# Finding the biaxial strain in the (100) plane at which Sn3TeSe2 (I4/mmm) reaches a target strain normal to the plane

Our aim is to find the biaxial strain in the (100) plane at which Sn3TeSe2 (I4/mmm) has a strain normal to the plane of −1.57 %, within 0.20 %. To this end we carry out a series of PBEsol calculations in VASP. In answering this, we are restricted to the settings at which a run can be made, namely -2, -1, +1 and +2 %.

Starting at +1 %, we obtain −0.92 %. To correct a value that is too high, we use the fact that a crystal that is stretched in a plane usually gets thinner across it. It points to +2 % as the next setting, for which we find −1.65 %. This meets the target of −1.57 % within the tolerance, which brings the search to an end.